Using the unnamed code with PBEsol, runs for CuPd2Sn (Pmmm) at different values of share of Pd replaced by Ni are made until the density comes within 0.06 g/cm³ of 10.85 g/cm³. Only 0, 25, 62.5, 87.5 and 100 % are available as settings for the runs.

Run 1, at 87.5 %, comes out at 9.85 g/cm³. Below target so far. To find out which way to go, the next run is at 100 % and gives 9.69 g/cm³. The target should fall at about 9 %, going by a straight line through the last two runs. 0 % is the nearest available choice and gives 10.86 g/cm³. That is within tolerance, so the search stops here.